Target: minimum direct gap of 2.01 eV, tolerance 0.06 eV. Candidates: 10 crystals that contain magnesium. Method: GLLB-SC. Program: GPAW. Calculations are made one candidate at a time. Atomic positions and cell parameters were taken from a preceding r2SCAN relaxation. Known values of mean atomic mass for all candidates:

| candidate | structure | mean atomic mass (u) |
|---|---|---|
| MgHfSe3 | R-3 | 87.94 |
| KMgBi | P4/nmm | 90.79 |
| MgHgTe2 | R3m | 120.02 |
| MgZn2Te3 | Cm | 89.64 |
| MgCd5SeS5 | Cm | 68.80 |
| MgCdSe2 | R-3m | 73.66 |
| MgCdHgTe3 | Imm2 | 120.02 |
| MgSiN2 | Pna2_1 | 20.10 |
| Mg3Zn3Cd2Se8 | Cmm2 | 70.35 |
| BaMg2Sb2 | P-3m1 | 85.89 |

Earlier results for crystals that contain magnesium show that those with a higher mean atomic mass mostly have a smaller minimum direct gap. This guides the choice of candidates.

The search begins with MgHgTe2, which gives 0.77 eV.

The value is too low. KMgBi, with its lower mean atomic mass of 90.79 u, is calculated next and yields 1.68 eV.

Linear estimate: target at mean atomic mass ≈ 80.19 u. Nearest remaining candidate: BaMg2Sb2, mean atomic mass 85.89 u. Result: 2.58 eV.

Since the value exceeds the target, the search moves to a higher mean atomic mass. MgZn2Te3, at 89.64 u, gives 2.13 eV.

Outcome: no match. Expected range of mean atomic mass, derived from the results so far and the search rule: 89.64 u to 90.79 u. Untried candidates within this range: none. Closest computed value: 2.13 eV, for MgZn2Te3. Runs performed: four runs.